Using PBE+U in VASP, we calculate the formation energy of 13 crystals that contain indium one by one until one reaches −1.90 eV/atom within 0.10 eV/atom.

The mean atomic mass of each candidate is already known:

| candidate | mean atomic mass (u) |
|---|---|
| Eu2GaInO5 (Ima2) | 63.2 |
| Eu2InPd2 (C2/c) | 126.3 |
| EuInF5 (P2_12_12_1) | 51.7 |
| Gd3In4Si (I4/mcm) | 119.9 |
| NaMnInF6 (P321) | 34.1 |
| EuInIr (Pnma) | 153.0 |
| Gd2InPt2 (Pbam) | 163.9 |
| Na2InFeF7 (Imma) | 31.8 |
| V2In3O9 (P2_1) | 42.2 |
| InFeCo2O5 (P6_3/mmc) | 40.9 |
| Ca3MnInO6 (C2/c) | 35.1 |
| Ba2MnInF9 (P2_1) | 47.3 |
| Gd2In10Ni (I4/mmm) | 117.0 |

Among crystals that contain indium, a higher mean atomic mass has mostly gone with a higher formation energy in earlier results, and the choice follows this. EuInF5 comes first and gives −3.39 eV/atom. Since the value is too low, we pick Gd2In10Ni, whose mean atomic mass is higher at 117.0 u. The result is −0.12 eV/atom. The result is above the target, so the next candidate has a lower mean atomic mass. Eu2GaInO5, at 63.2 u, gives −2.59 eV/atom. The search has ended without a match. The results so far and the search rule put the wanted mean atomic mass between 63.2 u and 117.0 u, but no untried candidate falls in that range. The closest result came from Eu2GaInO5, with −2.59 eV/atom.